Problem: find the biaxial strain in the (001) plane for which the calculated mean nearest-neighbour distance of PbTiO3 (P4mm) lies within 0.001 Å of 2.004 Å. Method: PBEsol, in GPAW. Only the following settings are available for runs: 0, +0.75, +1.5 and +2.25 %.

A first calculation at 0 % yields 1.996 Å. Our current result is too low. We know that stretching a crystal usually moves its atoms apart, and this tells us to move to +0.75 %. There the value is 2.004 Å. Since this is within the tolerance, the search is finished after two runs.